Determination of the biaxial strain in the (001) plane at which PtP2 (Pa-3) attains a specified mean nearest-neighbour distance

Calculations with PET-OMat-S, carried out in UPET, were used to determine the biaxial strain in the (001) plane at which the mean nearest-neighbour distance of PtP2 (Pa-3) equals 2.2738 Å within 0.0020 Å. Calculations are available only at the following settings: -1.5, 0, +1.5 and +3 %.

Starting at 0 %, the value obtained is 2.2649 Å. As stretching a crystal usually moves its atoms apart, and the value obtained so far was too low, the search continued with +3 %. The result was 2.2832 Å. A straight line through the last two runs reaches the target at about +1.5 %. The nearest available setting is +1.5 %, which gives 2.2742 Å. The result is close enough to 2.2738 Å, so no further runs are needed. The search took three runs.